Using PBE+D3(BJ) in GPAW, we look for the strain along [0001] under uniaxial stress at which GaAlN2 (P3m1) reaches a minimum direct gap of 2.968 eV, allowing a deviation of 0.010 eV. These calculations start from structures relaxed with PBEsol, not with the method used for the properties themselves. Runs exist for -1, 0, +1 and +2 % and for no other settings, so the question has to be answered on this grid.

The search begins at 0 %, where the value is 2.881 eV. We are below the target, and with only one run the way forward is not clear. At -1 % the value is 2.971 eV. At -1 % the result is 2.971 eV, which meets the target of 2.968 eV after two runs. By interpolation between the runs, exactly 2.968 eV corresponds to about -0.97 %.